Finding the biaxial strain in the (010) plane that gives FeCo3 (Pmm2) a set volume per atom

At which biaxial strain in the (010) plane would the volume per atom of FeCo3 (Pmm2) come to 10.60 Å³, within 0.02 Å³? We answered this with SevenNet-l3i5 runs in SevenNet. Only the settings -3, -2, -1 and 0 % were accessible to the calculations.

A first run at 0 % gave 10.94 Å³.

Because stretching a crystal usually gives it more volume, and the value so far was too high, we moved to −2 %. It gave 10.61 Å³. This was within the tolerance, and the search ended after two runs.